At which share of Br replaced by Cl does the volume per atom of CsPbBr3 (cubic perovskite) hit 38.73 Å³, within 0.30 Å³? We find out by running PBEsol calculations in VASP 6.6.1. The choice is restricted to the settings we can actually run, which are 0, 33.3, 50, 83.3 and 100 %.

The first run, at 0 %, gives 40.47 Å³. Run one was already at the end of the range, and the value was too high. That leaves one direction to go, so the next run used 33.3 %. Result: 38.76 Å³. The search ends here, since this is within the tolerance. Total: two runs.